For NaNbN2 (R-3m), we want to find the biaxial strain in the (0001) plane at which the minimum direct gap comes to 1.246 eV, within 0.006 eV. We answer this with calculations using PBEsol in VASP 6.6.1. It helps to know from the start that runs are possible only at 0, +1, +2 and +3 % and at no setting in between.

The search starts at +3 %, where the result is 1.204 eV.

A value that is too low at an extreme setting narrows the search a good deal: only the settings on one side are left. Following this, we move on to +2 %. The calculation gives 1.246 eV. This is close enough to the target of 1.246 eV, so the search ends after two runs.